## Shear strain between [100] and [010] as a control on the Fermi velocity of AuPd2 (Immm)

This search targets a Fermi velocity of 3.102 ×10⁵ m/s, within 0.006 ×10⁵ m/s, for AuPd2 (Immm). The variable is the shear strain between [100] and [010], and LDA calculations in FLEUR MaX-R8.1 supply each value. We take the geometries from an earlier relaxation with PBEsol. We restrict the runs to 0, +2.25, +4.5 and +6.75 %, and no intermediate settings are computed.

At 0 %, the first calculation yields 2.992 ×10⁵ m/s. With the first run at the edge of the range and its value too low, every remaining candidate lies on one side. The search turns to +2.25 % and obtains 3.007 ×10⁵ m/s. The last step goes the right way but not far enough, so the next run moves further, to +4.5 %, and gives 3.044 ×10⁵ m/s. A straight line through the last two runs reaches the target at about +8.0 %. The nearest available setting is +6.75 %, and it gives 3.103 ×10⁵ m/s. This value, 3.103 ×10⁵ m/s at +6.75 %, meets the target, and the search stops.